**The volume per atom that gives Na (fcc) a chosen pressure**

For Na (fcc), the aim is to locate the volume per atom at which the pressure equals 0.4 GPa within 0.1 GPa. The runs below were done with revPBE in VASP. For this question the available runs cover 34.674, 36.249, 37.825, 40.98, 42.554 and 44.13 Å³ only.

A first calculation at 40.98 Å³ returns −0.2 GPa.

The value so far is too low, and since a smaller volume means a higher pressure, the next setting to try is 37.825 Å³, which gives 0.4 GPa. This result lies within the tolerance, and the search ends.